Calculations with AM05 in Elk 10.4.9 determine at which strain along [001] under uniaxial stress the minimum direct gap of MgO (rock salt) reaches 4.800 eV, to within 0.010 eV. Before these calculations, all structures had been relaxed with r2SCAN. Calculations are available only at -2, -1, 0, +1 and +2 %.

At 0 %, the first run yields 4.836 eV. The value lies above the target. With one point the direction is unknown, so a second run follows at -1 %, giving 4.877 eV. A straight line through the two latest results meets the target near +0.9 %, so the next run uses +1 % and gives 4.765 eV. No setting meets the tolerance. The results for 0 % and +1 % bracket the target of 4.800 eV, but neither lies within tolerance. The closest is +1 %, at 4.765 eV. A straight line between the two results reaches 4.800 eV at about +0.5 %.